The task is to find the thickness of a film with (11-20) faces that brings the band gap of AlInSbAs (P3m1) to 0.79 eV within 0.06 eV. I use N12 in VASP 6.6.1 for each run. The geometries come from a prior relaxation with HSE06. The settings available to me are 4.3, 8.6, 13 and 17.3 Å, and nothing in between.

My first calculation is at 17.3 Å, and the result is 0.52 eV.

Starting from the extreme setting gave a value that is too low, so I move inward to 13 Å. The result is 0.75 eV.

I am now within the tolerance of the target and stop after two runs.